At which pressure does the density of CO2 (R-3c) come to 2.10 g/cm³? The tolerance is 0.03 g/cm³. To answer this, I ran PET-OMAD-S+D3(BJ) calculations in UPET. The set of possible settings is 0, 1, 2, 3 and 4 GPa, and no others can be run.

A first run is made at 0 GPa. It gives 1.64 g/cm³.

So far the result is too low. Since pressure raises the density, the next setting should be 1 GPa. The run with 1 GPa gives 1.85 g/cm³.

Following a straight line through the last two points, the target lies near 2.2 GPa. The next run is therefore at 2 GPa. It gives 1.98 g/cm³.

A straight line through the last two runs reaches the target at about 2.9 GPa. The nearest available setting is 3 GPa. It gives 2.08 g/cm³.

The result matches 2.10 g/cm³ within the tolerance. So the search stops after four runs.